## The biaxial strain in the (0001) plane at which WMoTe4 (P-6m2) reaches the wanted strain normal to the plane

Our aim was to tune the biaxial strain in the (0001) plane until the strain normal to the plane of WMoTe4 (P-6m2) came within 0.20 % of 0.80 %. All runs were done in VASP with rev-vdW-DF2. Our choice was restricted to the settings we could actually run, which were -3, -1.5, +1.5 and +3 %.

The run at −3 % comes out at 1.56 %. Our current value is too high. From physics we expect that a crystal that is stretched in a plane usually gets thinner across it. Following that, we chose −1.5 %, and it gave 0.77 %. This meets the target of 0.80 % within the tolerance, which ends the search.